Here the aim is to adjust the biaxial strain in the (110) plane until the mean nearest-neighbour distance of In (I4/mmm) comes within 0.002 Å of 3.241 Å. Each run is a calculation with PBEsol in the unnamed code. In the present case, a calculation can be run at 0, +0.5, +1 and +1.5 % only.

Our starting point is +0.5 %, which gives 3.276 Å.

The value is above the target, but one run alone does not show which way to move. A second run at 0 % yields 3.277 Å.

We moved in the wrong direction, so the next setting is +1 %, on the other side. There we find 3.254 Å.

A straight line through the last two results reaches the target at about +1.57 %. The nearest available setting is +1.5 %, which gives 3.242 Å.

The result meets the target of 3.241 Å within the tolerance, and no further runs are needed.

To close this part, the runs are shown once more in a single table, in the order in which they were done.

```
strain (%)  mean nearest-neighbour distance (Å)
0.5                                       3.276
0                                         3.277
1                                         3.254
1.5                                       3.242
```